The question is at which strain along [010] under uniaxial stress the volume per atom of TiTaVSi6 (P2) reaches 13.75 Å³, within 0.02 Å³. I answered it with r2SCAN calculations in VASP. The calculations can only be done at 0, +1, +2 and +3 %. Any answer has to come from that set.

The first run, at 0 %, gives 13.67 Å³. As the value is too low and stretching a crystal usually gives it more volume, the search shifts to +1 %. That run gave 13.76 Å³. Good enough, as it's inside the tolerance, and the search ends there. Interpolated between the runs, the setting for exactly 13.75 Å³ is about +0.89 %.